For Hg7Te5SeS (Cm), the mean nearest-neighbour distance depends on the biaxial strain in the (001) plane. The aim is a mean nearest-neighbour distance of 2.714 Å, within 0.001 Å. We calculate it with SCAN in VASP. The choice of setting is limited. A run can be made at -0.75, 0, +0.75 and +1.5 % only.

The first run, at 0 %, gives 2.706 Å. The current value is too low. We recall that stretching a crystal usually moves its atoms apart. This points to +1.5 % as the next setting, and the calculation gives 2.722 Å. A straight line through the last two runs reaches the target at about +0.75 %. The nearest available setting is +0.75 %. It gives 2.714 Å. This is within the tolerance. No further run is needed.